At which share of Sn replaced by Hf does the volume per atom of SnO2 (rutile) come to 12.323 Å³, to within 0.006 Å³? Calculations with PBEsol in VASP are used to find out. Only the settings 0, 25, 50, 75 and 100 % can be run.

At 0 %, the calculated value is 12.214 Å³.

Run 1 was made at an extreme setting. Its result falls short of the target, which leaves the settings on one side as the only candidates. 25 % follows and yields 12.277 Å³.

A linear estimate from the last two points puts the target near 43 %. The run at 50 %, the closest available setting, gives 12.319 Å³.

The deviation from the target is within the tolerance, which ends the search.